## Tuning the lattice parameter c of HfPt6Si6 (P6/mmm) by pressure

The aim was to find the pressure at which HfPt6Si6 (P6/mmm) attained a lattice parameter c of 7.687 Å within 0.003 Å. Calculations were performed with PBEsol in VASP 6.6.1. Only the settings 0, 2.5, 5 and 10 GPa were available for the calculations.

The first run, at 0 GPa, gave 7.720 Å.

It is known that pressure usually shortens the lattice parameters. As the current value was too high, 5 GPa was tried next and yielded 7.686 Å. The target of 7.687 Å was thus met within the tolerance, and no further runs were made.